The question addressed here is which share of Cs replaced by Tl brings the lattice parameter c of CsPbBr3 (Pnma) to 16.80 Å, to within 0.04 Å, and it is answered by a series of AM05 calculations with SIESTA 5.4.2. Within the present set of calculations, the setting can take only the values 0, 25, 50 and 75 %, and values in between are not accessible.

A first calculation at 0 % gives a value of 17.06 Å.

The extreme setting used in the first run produced a value that was too high, which leaves only one side of the range open. The run with 25 % follows and gives 16.83 Å.

That is close enough to the target, so the search stops at this point, having taken two runs.